### Selecting from films with (110) faces by electron affinity

For 10 films with (110) faces, PBE+D3(BJ) calculations in CP2K 2026.2 determine the electron affinity one crystal at a time until one matches 1.63 eV within 0.10 eV. The following table lists the mean nearest-neighbour distance for each candidate, taken from earlier calculations.

```
candidate	crystal structure	film	mean nearest-neighbour distance (Å)
KF(110)	rock salt	5.6 Å	2.631
LiGaO2(110)	P4/mmm	4.2 Å	1.978
LiCl(110)	rock salt	9.0 Å	2.447
In2Si2O7(110)	C2/m	15.4 Å	1.731
ZnCdTeS(110)	–	9 Å, S at the surface	2.471
InAs(110)	zinc blende	10.8 Å	2.650
Ga5As2P3(110)	–	10 Å, As at the surface	2.356
Hg2TeSe(110)	Pmc2_1	3.9 Å	2.683
RbKIBr(110)	P4/mmm	7.1 Å	3.438
SiO2(110)	rutile	11.9 Å	1.734
```

The search draws on a trend from earlier results: films with (110) faces with a larger mean nearest-neighbour distance mostly have a smaller electron affinity. ZnCdTeS(110) comes first and gives an electron affinity of 4.38 eV. Since the value is too high, we move to a larger mean nearest-neighbour distance and calculate Hg2TeSe(110) (2.683 Å), which yields 4.20 eV. To bring the value down, the next candidate is RbKIBr(110), with a larger mean nearest-neighbour distance of 3.438 Å. It gives 1.67 eV. The result falls within the tolerance of the target, so this crystal is the one sought, found after three runs.